The aim is to find, among 11 crystals that contain gallium, a crystal whose maximum zone-centre phonon frequency without LO shift equals 245.0 cm⁻¹ to within 20.0 cm⁻¹. Candidates are evaluated successively by MACE-MPA-0 calculations with MACE. The following table gives the bulk modulus of the candidates, taken from previous calculations.

| candidate | structure | bulk modulus (GPa) |
|---|---|---|
| GaIn3Cd2O8 | R-3m | 131.25 |
| AlGaHg2O4 | P-3m1 | 124.02 |
| AlGaInAs3 | Cm | 61.54 |
| AlGaB2N4 | P-42m | 229.50 |
| GaInBP3 | Cm | 76.45 |
| Sc3Al3Ga2N8 | Pm | 151.69 |
| TaGaO4 | P2/c | 185.48 |
| Ga2In2SiO8 | C2/m | 143.15 |
| GaIn5As3P3 | Cm | 61.97 |
| Ga7SbAs8 | Pm | 51.42 |
| NbGaC2 | R3m | 101.62 |

Among crystals that contain gallium, previous calculations indicate that a higher bulk modulus generally accompanies a higher maximum zone-centre phonon frequency without LO shift, and the selection is made accordingly. The first candidate is AlGaB2N4, with a calculated maximum zone-centre phonon frequency without LO shift of 861.6 cm⁻¹. The result being too high, the search proceeds to GaIn5As3P3, whose bulk modulus of 61.97 GPa is lower. It returns 314.2 cm⁻¹. This result is too high, so a crystal with a lower bulk modulus is chosen next: Ga7SbAs8, with a bulk modulus of 51.42 GPa. It gives 245.9 cm⁻¹. Its result meets the target of 245.0 cm⁻¹, so this is the crystal that was looked for.